**Pressure and the density of Co2PF (R-3m)**

We seek the pressure at which Co2PF (R-3m) has a density of 7.054 g/cm³, within 0.010 g/cm³. The answer comes from PBEsol calculations in VASP 6.6.1. We can compute results at 0, 2, 4 and 6 GPa, and at no other setting.

We start at 6 GPa. The result is 7.120 g/cm³.

A value that is too high calls for a change of setting. Since pressure raises the density, the change went toward 2 GPa. This gave 6.976 g/cm³.

By a linear estimate from the last two runs, the target lies near 4.2 GPa. The closest setting is 4 GPa. Its result is 7.049 g/cm³.

This is within the tolerance, and the search ends.